Which of the 13 crystals that contain aluminium has a volume per atom of 27.004 Å³, give or take 0.600 Å³? I checked one candidate at a time with PET-OMat-S calculations in UPET.

The table gives the mean atomic mass, known beforehand, for each candidate.

```
candidate       structure  mean atomic mass (u)
Al2W         antifluorite                 79.27
AlGa3SbAs3             Pm                 72.83
AlGa5N6                Cm                 38.30
ScAlGaN3             I4mm                 30.61
Ti2Al3AgRu4          P4mm                 68.88
AlIn2Sb3            P-3m1                103.65
Al2SbAs              C222                 62.66
Al3NiIrRu            P3m1                 72.15
Al4Ni3Ru            Im-3m                 48.13
Al2GaIn                Pm                 59.63
AlAgTeS        I2_12_12_1                 73.63
Al6NiAg             P-6m2                 41.06
Al2GaIn2Sb5           R3m                 96.21
```

The guide here was a trend from earlier results for crystals that contain aluminium, in which a higher mean atomic mass mostly comes with a larger volume per atom.

First up was Al3NiIrRu, with a result of 13.123 Å³.

That is too low, so the next candidate needed a higher mean atomic mass: AlIn2Sb3, with 103.65 u. It gave 27.384 Å³.

Since this is within the tolerance, this crystal is the answer, found after two runs.